Target for this search: a Young's modulus of 181.75 GPa, within 6.00 GPa, among 12 crystals of space group Pc. The candidates are calculated one by one with SevenNet-l3i5 in SevenNet 0.13.0. For each candidate, the mean nearest-neighbour distance is available from earlier work and is summarised here.

```
candidate,mean nearest-neighbour distance (Å)
TiVO4,1.91
HfWO4,2.08
Mg2SiGeN4,1.87
ScTaO4,1.99
ZrWO4,2.09
ZrSnS4,2.59
HfSnS4,2.58
MgZnPI,2.48
CaLi2ZrS4,2.58
Na2CaZrS4,2.63
ZrGeO4,1.89
AlGa2BAs2N2,1.87
```

Among crystals of space group Pc, a larger mean nearest-neighbour distance has in earlier results mostly gone with a lower Young's modulus, and the selection is made accordingly.

First, Na2CaZrS4 was calculated, giving 62.69 GPa.

As the value is too low, the search moved to a smaller mean nearest-neighbour distance, choosing ZrWO4 (2.09 Å). The calculation gave 181.06 GPa.

The result matches the target of 181.75 GPa, so this is the crystal that was looked for. The search took two runs.